## Finding the share of Te replaced by Se at which Te (P3_121) reaches a target density

Which share of Te replaced by Se gives Te (P3_121) a density of 5.668 g/cm³, to within 0.060 g/cm³? This is determined by calculations with LDA in Quantum ESPRESSO 7.5. Calculations are limited to 0, 16.7, 50, 83.3 and 100 %.

At 16.7 %, the result is 6.703 g/cm³. This is above the target. One run does not show which way to go, so a second run is made at 83.3 %. It gives 5.945 g/cm³.

The last step went in the right direction but not far enough. The next run, at 100 %, goes further and gives 5.708 g/cm³. That meets the target of 5.668 g/cm³. Search complete.